Among 8 zirconium vacancies, a defect formation energy of 8.77 eV, within 0.40 eV, is sought. Each candidate is calculated in turn with r2SCAN+rVV10 in the unnamed code.

The table gives the outward shift of the neighbours of every candidate from earlier calculations.

| candidate | crystal structure | defect | mean outward shift of neighbours (Å) |
|---|---|---|---|
| Ba2ZrTiO6 | Fm-3m | Zr vacancy, cell of 39 atoms | 0.11 |
| ZrSnS4 | P2/m | Zr vacancy, cell of 23 atoms | -0.22 |
| Zr4Te3Se3S2 | P3m1 | Zr vacancy (site 1 of 4), cell of 47 atoms | 0.01 |
| ZrO2 | P4_2/nmc | Zr vacancy, cell of 23 atoms | 0.09 |
| Zr4HfC2N3 | R3m | Zr vacancy (site 1 of 4), cell of 29 atoms | 0.11 |
| ZrMoTe4 | P2_1/m | Zr vacancy, cell of 23 atoms | -0.07 |
| ZrHf3O8 | P-42m | Zr vacancy, cell of 47 atoms | 0.24 |
| ZrPtTeS3 | P3m1 | Zr vacancy, cell of 23 atoms | 0.08 |

Among zirconium vacancies, those with a larger outward shift of the neighbours have mostly had a higher defect formation energy in earlier results, and the search uses this.

Starting with the Zr vacancy in ZrMoTe4 gives a defect formation energy of 4.66 eV. The value lies below the target, so the Zr vacancy in ZrPtTeS3 is chosen for its larger outward shift of the neighbours, 0.08 Å. It yields 8.80 eV. This meets the target within the tolerance, so the search ends here with this crystal.